The question is which of the 10 crystals that contain indium reaches a mean nearest-neighbour distance of 2.05 Å within 0.02 Å. Each candidate gets its own calculation with PBE+D4 in CP2K 2026.2. Known beforehand is the mean atomic mass of every candidate:

```
candidate       structure  mean atomic mass (u)
AlGa2InAs4          P-4m2                  72.6
Ga3InAs4             Pmm2                  78.0
Al2In2SbAs2N         Pmm2                  71.2
GaIn7As8               Pm                  92.1
In6As5P                Pm                  91.2
GaInO2              P-6m2                  54.1
GaInSb2              P3m1                 107.0
InTe                P-6m2                 121.2
InAs          zinc blende                  94.9
Al3InSb2As2          Amm2                  73.6
```

Among crystals that contain indium, those with a higher mean atomic mass mostly have a larger mean nearest-neighbour distance. Earlier results show this. The search uses it.

The first candidate is AlGa2InAs4. Its mean nearest-neighbour distance comes out at 2.49 Å. The result is above the target, so a crystal with a lower mean atomic mass comes next. This is GaInO2, with 54.1 u. Its result is 2.06 Å. This is the crystal sought. The search took two runs.